## Search over pressure for a chosen density of SiS2 (P2_1/c)

The aim is to find the pressure that brings the density of SiS2 (P2_1/c) to 2.77 g/cm³, with a tolerance of 0.03 g/cm³. Runs were done with HSE06+D3 in VASP. The available settings are limited to 0, 2, 4 and 8 GPa.

At 2 GPa, a value of 2.38 g/cm³ is obtained.

The value so far is too low. Since pressure raises the density, the next run uses 8 GPa, which gives 2.78 g/cm³.

This falls within the tolerance, so the search is complete after two runs.

Interpolating between the runs, a value of exactly 2.77 g/cm³ is estimated at about 7.85 GPa.